Calculations with PBE in FLEUR MaX-R8.1 serve to find the strain along [0001] under uniaxial stress at which the band gap of Sc3BiO6 (R3) equals 3.14 eV within 0.01 eV. Structural relaxation had been carried out separately, with PBEsol. Calculations are available only at 0, +0.5, +1 and +1.5 %.

Starting at 0 %, the result is 3.09 eV. The first run, at the extreme end of the available settings, gives a value below the target, so only the settings on one side remain. The next is +1 %, which gives 3.14 eV. The result meets the target of 3.14 eV within the tolerance, so the search stops here.